The goal is the strain along [0001] under uniaxial stress that brings the band gap of ZnS (wurtzite) to 3.434 eV, with a tolerance of 0.009 eV. The runs use HSE06@PBE in GPAW 26.7.0. All calculations use structures relaxed beforehand with PBEsol. We can run calculations only at 0, +0.8, +1.6 and +2.4 %.

The search begins at 0 %, with a result of 3.488 eV. The first run uses a setting at the end of the available range and gives a value that is too high. Only settings on one side remain, so the next run uses +0.8 %, which gives 3.432 eV. With the result inside the tolerance around the target of 3.434 eV, the search finishes after two runs. To reach exactly 3.434 eV, interpolation between the runs suggests a setting of about +0.771 %.